This search determines the strain along [110] under uniaxial stress that gives Ba2ZrPbO6 (P4/mmm) a uniaxial stress of -1.9 GPa within 0.4 GPa. Each run is a PBEsol calculation in VASP. Results can be obtained for -2, -1, +1 and +2 %, and for no setting in between or beyond.

The initial run is at +1 %. It gives 2.0 GPa. The value so far is too high. Since more stretching needs more tensile stress, the next setting is -2 %, which gives -4.1 GPa. A linear estimate based on the last two runs gives roughly -0.9 %. The next run uses -1 %, nearest to that, and yields -2.0 GPa. This run is within the tolerance. No further settings are tried.